# Searching crystals that contain rubidium for a target formation energy

The target is a formation energy of -1.498 eV/atom, within 0.080 eV/atom, and the candidates are 10 crystals that contain rubidium. Calculations with PBEsol in ABINIT are run for one candidate after another.

The following table gives the volume per atom of the candidates, as obtained in earlier calculations.

| candidate | volume per atom (Å³) |
|---|---|
| Rb2Se3 (Cmc2_1) | 32.4 |
| Rb2TeBrF6 (Fm-3m) | 23.9 |
| Cs3RbSe6 (Cm) | 35.4 |
| CsRbIn2Cl6 (F-43m) | 32.0 |
| Rb2SnBr6 (Fm-3m) | 33.5 |
| RbScHf2O6 (P4/mmm) | 14.7 |
| RbNaTa2O6 (Amm2) | 12.6 |
| RbKIBr (P4/mmm) | 42.0 |
| Rb3AuO (Pm-3m) | 32.7 |
| RbHf2InO6 (P4/mmm) | 14.8 |

Earlier results for crystals that contain rubidium show that those with a larger volume per atom mostly have a higher formation energy. The next candidate is chosen with this in mind.

1. Starting with Rb2SnBr6, the calculated formation energy is -1.363 eV/atom.
2. Since the value is too high, a candidate with a smaller volume per atom is chosen next. This is CsRbIn2Cl6, whose volume per atom is 32.0 Å³, and its result is -1.487 eV/atom.

This crystal is the one that was looked for, so the search ends here.